The aim is to locate the strain along [1-100] under uniaxial stress for which the transverse strain of SiC (R3m) comes to 0.136 % within 0.020 %, using Tersoff in LAMMPS 22 Jul 2025. The calculations can only be done at -1.5, -0.75, +0.75 and +1.5 %, not at values in between.

A first calculation at -1.5 % comes out at 0.260 %.

The value so far is too high, and since a crystal that is stretched in one direction usually shrinks across it, the next setting to try is -0.75 %, which gives 0.127 %.

That falls within the tolerance, so no further runs are needed.

If the value is to be 0.136 % exactly, interpolation between the runs gives about -0.801 %.